### Which biaxial strain in the (100) plane brings the minimum direct gap of Ga2In2Te3Se (Fmm2) to a set value

At which biaxial strain in the (100) plane does Ga2In2Te3Se (Fmm2) have a minimum direct gap of 0.63 eV, within 0.01 eV? To find out, we run r2SCAN calculations in VASP 6.6.1 at several settings. Calculations are available only at -1.5, 0, +1.5 and +3 %, so the answer has to be chosen from among these settings.

We begin at 0 % and obtain 0.72 eV. That lies above the target. To learn which way to move, we add a run at +3 %, which gives 0.87 eV. Taking the last two runs as points on a straight line puts the target at roughly -1.8 %. Running at -1.5 %, as near to that as the settings allow, gives 0.63 eV. Since this lies within the tolerance of the target value, we stop here, having made three runs in total.